The aim was to find the strain along [010] under uniaxial stress at which the volume per atom of Al2Ru (Fddd) reached 13.739 Å³, within 0.020 Å³. This was answered with PET-OMat-S+D3(BJ) calculations in UPET 0.3.1. Only the settings 0, +1.2, +2.4 and +3.6 % were available for the runs.

The search began at +2.4 %, which gave 13.837 Å³. The result up to this point was too high, and stretching a crystal usually gives it more volume. The search therefore went on with 0 %, which gave 13.632 Å³.

A straight line through the last two runs reached the target at about +1.3 %. The nearest setting available, +1.2 %, gave 13.734 Å³. That met the target of 13.739 Å³ within the tolerance, so the search stopped.